### Finding the biaxial strain in the (001) plane at which BaTe (rock salt) reaches a wanted phonon-limited electron mobility at 300 K

For BaTe (rock salt), we ask which biaxial strain in the (001) plane gives a phonon-limited electron mobility at 300 K of 59.6 cm²/(V s), with a tolerance of 0.8 cm²/(V s), and answer it with PBEsol runs in Quantum ESPRESSO. For the mobility, the bands were fitted to HSE06 in VASP, and the electron–phonon couplings come from a GGA in Quantum ESPRESSO. Runs can be performed at -2, -1, 0, +1 and +2 %, but not at any intermediate setting.

A first run at 0 % gives 56.4 cm²/(V s). Too low so far. To see which way to move, we add a run at +2 %, giving 48.6 cm²/(V s). The last two runs suggest, on a straight line, a setting of about -0.8 %. We use -1 % and get 60.2 cm²/(V s). This is within the tolerance, so the search ends here after three runs.

The runs are gathered in the table that follows, in the order they were performed.

```
strain (%)  electron mobility at 300 K (cm²/(V s))
0                                             56.4
2                                             48.6
-1                                            60.2
```